# Ta2Co5Ir (Amm2): adjusting biaxial strain in the (010) plane to reach a required density

We seek the biaxial strain in the (010) plane for which the calculated density of Ta2Co5Ir (Amm2) equals 14.800 g/cm³ within 0.030 g/cm³. All runs use PBEsol in GPAW. Only the settings -3.6, -2.4, -1.2 and 0 % can be computed.

At 0 %, the starting point, the result is 14.413 g/cm³.

The current value is too low, and stretching a crystal usually lowers its density. Accordingly, -2.4 % is chosen next. It gives 14.808 g/cm³.

This is within the tolerance, so the search ends.